**Finding the biaxial strain in the (0001) plane that gives In2TeC (R3m) a set volume per atom**

Using MACE-MPA-0 in MACE, we searched for the biaxial strain in the (0001) plane giving a volume per atom of 25.723 Å³ for In2TeC (R3m), to within 0.080 Å³. The available runs covered -2, -1, 0, +1 and +2 % and no other settings.

At 0 %, the first result was 25.162 Å³. So far the value had been too low. As stretching a crystal usually gives it more volume, the search continued at +1 %, where the result was 25.546 Å³.

The previous step fell short, so +2 %, further along, came next. It gave 25.929 Å³. Between the neighbouring settings +1 % and +2 % the result passed the target of 25.723 Å³, but both values were outside the tolerance. We therefore recorded +1 %, whose value of 25.546 Å³ was closest, and noted that a straight line between the two results reached the target at about +1.5 %.